Here the question is which of 16 crystals that contain indium gives a volume per atom of 18.7 Å³. A deviation of 0.7 Å³ is allowed. The volume per atom is calculated candidate by candidate, using PBEsol in VASP.

For each candidate, the mean atomic mass is known in advance. It is shown below.

```
candidate    structure  mean atomic mass (u)
Sc2AlIn3N6        P31m                    45
AlGaIn4N6           Pm                    53
In5Ag           P4/mmm                   114
LiYInP2           Pmmm                    55
AlGa4In2N7        Imm2                    45
Cs2InBiCl6      P4/mmm                    80
ScAl2InN4        P-42m                    34
LaScAlInO6         I-4                    42
Zn2Al3In          Fmm2                    54
TaInBiSbO8          Cm                    63
La2InSi           Amm2                   105
AlGa2InAs3P         Pm                    67
AlGa9In2N12       P31m                    44
Y2ScInN4          C2/m                    49
AlGa2In2As5         C2                    77
YInAg2         Heusler                   105
```

Earlier results cover crystals that contain indium. In them, the volume per atom is mostly larger where the mean atomic mass is higher. This helps decide which candidate to try.

AlGa2In2As5 is calculated first. The result is 24.8 Å³.

That is too high. So the next crystal should have a lower mean atomic mass. The choice is Zn2Al3In, with a mean atomic mass of 54 u. It gives 17.5 Å³.

Use a straight line through the two latest results. It suggests a mean atomic mass of about 58 u. The nearest candidate left is LiYInP2, at 55 u. It gives 18.6 Å³.

The search ends here. This crystal is the one sought.